## Searching among crystals of space group P2_1 for a target minimum direct gap

Among 8 crystals of space group P2_1, the aim is to find one with a minimum direct gap of 4.69 eV, within 0.20 eV, calculating one candidate at a time with GLLB-SC in GPAW 26.7.0. Before these calculations, all structures were relaxed with PBE.

The mean atomic mass is already known for every candidate and is listed below.

| candidate | mean atomic mass (u) |
|---|---|
| Ru2SiGe | 75.71 |
| SiGeO4 | 27.45 |
| Al2GaPN2 | 30.45 |
| MgZnSi2N4 | 25.24 |
| ZrHfO4 | 55.62 |
| LiAgGeS3 | 47.27 |
| SiGeN2O | 28.95 |
| ZrTiO4 | 33.85 |

The choice of the next candidate draws on earlier results for crystals of space group P2_1: there, a higher mean atomic mass mostly accompanies a smaller minimum direct gap. A first calculation for MgZnSi2N4 yields 5.81 eV. Since the value is too high, a crystal with a higher mean atomic mass is chosen next. This is ZrTiO4, with 33.85 u, and it gives 4.74 eV. The tolerance is satisfied, which identifies this crystal as the one the search was looking for.